An elastic constant C44 of 26.72 GPa, within 2.00 GPa, is sought among 11 crystals that contain gold. The elastic constant C44 of each candidate is obtained separately from a PET-OMAD-S calculation in UPET 0.3.1.

Earlier calculations have already provided the volume per atom of every candidate, summarised in the table that follows.

```
candidate              volume per atom (Å³)
TiGaAu2 (Heusler)                     16.23
In3Au2Bi (R3m)                        24.67
CsAu4Se3 (P4/mmm)                     23.83
MgAgAuSn (F-43m)                      18.94
ScAuGe (half-Heusler)                 19.83
ScInAu2 (Heusler)                     18.65
CuAg4AuSn6 (R-3)                      21.75
CuAu (P4/mmm)                         14.18
AuRhPb4 (I422)                        23.38
AuPdSn (I4/mmm)                       18.44
InCuAu2Sn (P3m1)                      19.37
```

Earlier results for crystals that contain gold point to a tendency for the elastic constant C44 to be lower when the volume per atom is larger, and the search makes use of this. The first candidate is CuAu, with a calculated elastic constant C44 of 64.81 GPa. Since the result lies above the target, the next candidate should have a larger volume per atom. The crystal ScAuGe, with 19.83 Å³, gives 56.71 GPa. The value is too high, which points to a larger volume per atom. The next choice, In3Au2Bi at 24.67 Å³, yields 12.59 GPa. By a linear estimate from the last two results, the target corresponds to a volume per atom near 23.12 Å³. The closest remaining candidate is AuRhPb4 (23.38 Å³), which yields 14.78 GPa. Since the result lies below the target, the next candidate should have a smaller volume per atom. The crystal CuAg4AuSn6, with 21.75 Å³, gives 27.77 GPa. This meets the target of 26.72 GPa within the tolerance, so this crystal is the match, after five runs.